Goal: an effective electron mass of 0.31 mₑ, within 0.01 mₑ. Candidates: 10 crystals of space group P4/mmm. Method: PBE in VASP 6.6.1, one candidate per run. Earlier calculations give the band gap of each candidate. The table lists them.

| candidate | band gap (eV) |
|---|---|
| Ba2InAgO4 | 1.20 |
| K6IBrO2 | 0.94 |
| BaCdF4 | 3.80 |
| LiAgCl2 | 1.36 |
| LiSn2BiO6 | 1.56 |
| LaAl2BiO6 | 2.89 |
| LaHf2AgO6 | 1.61 |
| Mg2HfSnO6 | 0.69 |
| Mg2TiSnO6 | 0.88 |
| Mg2ZrSnO6 | 0.81 |

We choose by band gap. For crystals of space group P4/mmm, a larger band gap has mostly gone with a larger effective electron mass.

The calculation for Ba2InAgO4 comes first. It gives an effective electron mass of 0.26 mₑ.

This is too low, so we need a larger band gap. LaHf2AgO6 has 1.61 eV. Its result is 0.43 mₑ.

A linear estimate from the last two results gives a band gap of about 1.32 eV. The closest remaining candidate is LiAgCl2 (1.36 eV). Its result is 0.31 mₑ.

So this is the crystal we wanted. It meets 0.31 mₑ.